### Locating a desired effective hole mass among crystals that contain antimony

Using TPSS in VASP, the effective hole mass was computed candidate by candidate to find, among 9 crystals that contain antimony, one at 0.118 mₑ within 0.010 mₑ. The following table lists the candidates together with their band gap, taken from earlier calculations.

```json
[
  {"candidate": "AlGa2SbAs2 (I-4m2)", "band gap (eV)": 0.4},
  {"candidate": "Cs2Mg2SbP (P4mm)", "band gap (eV)": 1.2},
  {"candidate": "Rb2AgSbCl6 (Fm-3m)", "band gap (eV)": 1.4},
  {"candidate": "Sb2As2Te5Se (Pm)", "band gap (eV)": 0.3},
  {"candidate": "Al2SbAs (P-4m2)", "band gap (eV)": 0.8},
  {"candidate": "Al2GaInSb4 (I-42m)", "band gap (eV)": 0.6},
  {"candidate": "Al4SbAs3 (P-43m)", "band gap (eV)": 0.8},
  {"candidate": "AlGaSbP (Pmm2)", "band gap (eV)": 0.3},
  {"candidate": "KGeSb (P6_3mc)", "band gap (eV)": 0.4}
]
```

Earlier results for crystals that contain antimony showed that those with a larger band gap mostly had a larger effective hole mass. This trend guided the choice of candidates. The first candidate was Cs2Mg2SbP, with a calculated effective hole mass of 0.615 mₑ. Since the value exceeded the target, the next candidate was chosen with a smaller band gap. The calculation for Sb2As2Te5Se (0.3 eV) yielded 0.115 mₑ. This value fell within the tolerance, so the crystal was accepted and the search was concluded.